# Search among films with (11-20) faces for a target ionisation energy

This section describes how I searched 10 films with (11-20) faces for an ionisation energy of 4.715 eV (within 0.060 eV), computing the ionisation energy for each candidate in turn with PBE in SIESTA 5.4.2. The crystal structures had been relaxed with PBEsol before these calculations.

The table below gives the band gap of every candidate, taken from earlier calculations.

```
candidate           crystal structure    film  band gap (eV)
Be3HgSe2S2(11-20)                 R3m   7.3 Å            2.0
ZrSiC2(11-20)                     R3m   6.6 Å            0.7
Zn3CdHgS5(11-20)                  R3m   3.9 Å            2.7
Sc2O3(11-20)                      R-3   8.1 Å            3.7
Al4GaSb4P(11-20)                  R3m   8.5 Å            0.8
Al2SbP(11-20)                     R3m  10.3 Å            0.4
InAuSe2(11-20)                    R3m   4.3 Å            1.9
In3As2P(11-20)                   P3m1   4.3 Å            1.7
AlInAs2(11-20)                    R3m   8.3 Å            1.2
GaIn4Sb3As2(11-20)                R3m   8.9 Å            0.9
```

Among films with (11-20) faces, a larger band gap has mostly gone with a higher ionisation energy in earlier results, and I chose candidates accordingly. For the first candidate, ZrSiC2(11-20), the calculation gives 3.259 eV. Because this is too low, I picked Zn3CdHgS5(11-20) next, with a larger band gap (2.7 eV). The calculation yields 6.028 eV. The last two results, joined by a straight line, point to a band gap of about 1.8 eV. Among those left, InAuSe2(11-20) is closest, at 1.9 eV. It yields 5.465 eV. A linear estimate from the last two points gives a band gap of about 0.8 eV, so I chose Al4GaSb4P(11-20), whose band gap of 0.8 eV is the nearest among the remaining candidates. This gives 4.747 eV. That is within the tolerance of the target, and I stopped the search at this crystal.